The question here is at which strain along [001] under uniaxial stress the mean nearest-neighbour distance of Nb2V2CN3 (Imm2) reaches 2.0932 Å, within 0.0020 Å. Calculations with PBEsol in VASP 6.6.1 are used to answer it. Calculations are available only at the following settings: -3, -1.5, 0, +1.5 and +3 %.

The first run, at -3 %, gives 2.0855 Å.

With the result too low, we can rely on a simple physical fact: stretching a crystal usually moves its atoms apart. The setting that this suggests next is 0 %, and it gives 2.1031 Å.

A straight line through the last two runs reaches the target at about -1.7 %. The nearest available setting is -1.5 %, which gives 2.0939 Å.

The result lies within the tolerance of the target value, so no further runs are needed.